This page records a search for the strain along [0001] under uniaxial stress that gives Zn5CdS6 (R3m) a mean nearest-neighbour distance of 2.3454 Å, within 0.0010 Å. All runs were made with PBEsol in SIESTA. Runs may be carried out at -1, 0, +1 and +2 %, and at no other settings.

The first run is made at +2 %, and 2.3624 Å is obtained. Because stretching a crystal usually moves its atoms apart, a value that is too high indicates on which side the next setting should lie. The setting +1 % was taken and yielded 2.3541 Å. About 0.0 % is obtained as a linear estimate from the last two runs. 0 % is the nearest setting available, and 2.3460 Å is found there. With this, the target of 2.3454 Å is met within the tolerance, and the search is ended.